# Finding the share of Sn replaced by Zr that gives Si2GeSn3N8 (Pm) a target band gap

Calculations with GLLB-SC, done in GPAW 26.7.0, are used to find the share of Sn replaced by Zr at which the band gap of Si2GeSn3N8 (Pm) comes to 3.35 eV, within a tolerance of 0.03 eV. The structures used here come from an earlier relaxation with PBEsol. For reference, the available settings are 0, 33.3, 66.7 and 100 %, and no others.

A first run is made at 33.3 %. The result is 2.85 eV. This is too low. One run does not show which way to go, so a second run is made at 0 %. It gives 2.67 eV.

Since the change went away from the target, the next setting is 100 %, in the other direction. It yields 3.34 eV. This falls within the tolerance, so the search is complete.